Search over share of Se replaced by S for a set volume per atom of Rb2Se (antifluorite)

The question is which share of Se replaced by S brings the volume per atom of Rb2Se (antifluorite) to 39.997 Å³, within 0.200 Å³. Calculations with PBE in VASP answer it. The available settings are 0, 25, 50, 75 and 100 %. No others can be run.

The first run, at 0 %, gives 44.624 Å³. The first setting lay at the edge of the range. The resulting value was too high. The search could only continue in one direction. It continued with 25 %. The value there is 43.458 Å³. Fitting a straight line to the last two points puts the target at about 99 %. The run at 100 %, the nearest option, gives 40.079 Å³. This meets the target of 39.997 Å³ within the tolerance. The search stops after three runs.